### Search among crystals that contain oxygen for a specified minimum direct gap

The aim is to find which of 12 crystals that contain oxygen has a minimum direct gap of 4.63 eV, to within 0.10 eV. The minimum direct gap is calculated for one candidate at a time with PBEsol+D3 in SIESTA. Prior to these calculations, all structures had been relaxed using PBE.

The candidates, with their previously known mean atomic masses, are these:

| candidate | structure | mean atomic mass (u) |
|---|---|---|
| La2AlTlO6 | P4/mmm | 60.5 |
| BaCO3 | Pnma | 39.5 |
| MgZn3Cd2O6 | C222 | 45.1 |
| Mg2ZnCdO4 | P3m1 | 36.3 |
| MgAl4CdO8 | F-43m | 26.6 |
| AlGaO3 | R3c | 28.9 |
| ZnO | wurtzite | 40.7 |
| Cd2SiO4 | Pbam | 45.3 |
| MgIn4CdO8 | F-43m | 51.7 |
| LaAlO3 | R-3c | 42.8 |
| Zn3CdO4 | P3m1 | 46.6 |
| CaCO3 | Pnma | 20.0 |

Among crystals that contain oxygen, a higher mean atomic mass has mostly gone with a smaller minimum direct gap in earlier results. This trend is used to choose which candidate to try.

The first candidate is ZnO, whose minimum direct gap comes out at 0.85 eV. The value falls short of the target, so the next candidate should have a lower mean atomic mass. CaCO3, at 20.0 u, gives 4.58 eV. This meets the target of 4.63 eV to within tolerance, and the search among the crystals ends.